# Screening of crystals of three elements by maximum zone-centre phonon frequency without LO shift

Among 11 crystals of three elements, the one with a maximum zone-centre phonon frequency without LO shift of 306.15 cm⁻¹, within 20.00 cm⁻¹, was sought. The maximum zone-centre phonon frequency without LO shift was calculated for one candidate at a time with PET-OMat-S in UPET.

The following table gives the known mean atomic mass of every candidate.

```
candidate         structure  mean atomic mass (u)
ZnAlGa                 R-3m                    54
TiSi3C4               P-4m2                    23
Ta2NbMo3             P4/mmm                   124
ScTiO3     cubic perovskite                    28
AlGaNi2             Heusler                    54
YTiGa                P4/nmm                    69
In2Co3Te2              R-3m                    95
NbVP2                  Imm2                    51
InCuTe2               I-42d                   108
Mn6GePb              P4/mmm                    76
Ti3CdN                Pm-3m                    54
```

Earlier results for crystals of three elements show that those with a higher mean atomic mass mostly have a lower maximum zone-centre phonon frequency without LO shift. This relation was used to guide the choice of candidates.

For InCuTe2, the first candidate, the calculation gave 161.56 cm⁻¹. A crystal with a lower mean atomic mass was needed after this low value, and In2Co3Te2, at 95 u, was calculated, giving 313.57 cm⁻¹. The search ended with In2Co3Te2, whose value of 313.57 cm⁻¹ meets the target of 306.15 cm⁻¹.